## Finding the biaxial strain in the (0001) plane that gives Cd5Se2S3 (R3m) the wanted volume per atom

My target is a volume per atom of 26.424 Å³ for Cd5Se2S3 (R3m), with a tolerance of 0.040 Å³. I vary the biaxial strain in the (0001) plane and calculate each setting with PBEsol in VASP. Runs are possible only at 0, +1, +2 and +3 %, so the answer has to come from these settings.

I started at 0 %, which gives 26.132 Å³.

The value so far was too low. Since stretching a crystal usually gives it more volume, I moved to +2 %, on the side this points to, and obtained 26.704 Å³.

A straight line through the last two runs reaches the target at about +1.0 %. The nearest available setting is +1 %, which gives 26.418 Å³.

This result lies within the tolerance, and I ended the search at this point.